This memo records a search among 11 crystals that contain chlorine for a formation energy of -1.329 eV/atom within 0.060 eV/atom, calculating one candidate at a time with PBE+D4 in CP2K 2026.2. Candidate mean nearest-neighbour distances from earlier calculations are tabulated below.

| candidate | structure | mean nearest-neighbour distance (Å) |
|---|---|---|
| Cs2CaH2Cl2 | P4/mmm | 2.781 |
| KAg3Cl4 | Pm-3m | 2.857 |
| LaSbN2Cl2 | Pmm2 | 2.405 |
| Rb2CaH2Cl2 | P4/mmm | 2.703 |
| Cs3Sb2Cl9 | P-3m1 | 2.869 |
| Ca4Cd4As3PCl4 | P-6m2 | 2.677 |
| CaCdCl4 | P2/m | 2.679 |
| CaAg2H2Cl2 | P4/mmm | 2.328 |
| Ca4Cd4AsP3Cl4 | P-6m2 | 2.663 |
| RbCl | rock salt | 3.323 |
| BaCl2 | P-62m | 3.171 |

Among crystals that contain chlorine, mean nearest-neighbour distance and formation energy mostly move in opposite directions in earlier results: a larger mean nearest-neighbour distance goes with a lower formation energy. The search uses this.

1. Ca4Cd4As3PCl4 is calculated first. Its formation energy is -1.097 eV/atom.
2. The last value is too high. Moving to a larger mean nearest-neighbour distance, the next candidate is Cs2CaH2Cl2, with 2.781 Å. It gives -1.357 eV/atom.

This crystal satisfies the requirement, so no further candidates are checked. Total: two runs.